To find the biaxial strain in the (10-10) plane at which Nb2CN (R-3m) has a Fermi velocity of 7.316 ×10⁵ m/s (within 0.008 ×10⁵ m/s), calculations were run with PBEsol using Quantum ESPRESSO. The settings covered by the runs are -1.5, -0.75, 0, +0.75 and +1.5 %. No other settings can be checked with this data.

A first run is made at 0 %. It gives 7.258 ×10⁵ m/s.

Since the value is too low and the direction is not yet known, a second run is made at +0.75 %. The result is 7.200 ×10⁵ m/s.

A straight line through the last two runs reaches the target at about -0.75 %. The nearest available setting is -0.75 %, which gives 7.295 ×10⁵ m/s.

The result came closer to the target but did not reach it, so the search continues to -1.5 %. There the result is 7.315 ×10⁵ m/s.

This meets the target of 7.316 ×10⁵ m/s within the tolerance. The search took four runs in total.

The runs described above are summarised in the table below, in the order in which they were performed.

```
strain (%)  mean Fermi velocity (×10⁵ m/s)
0                                    7.258
0.75                                 7.200
-0.75                                7.295
-1.5                                 7.315
```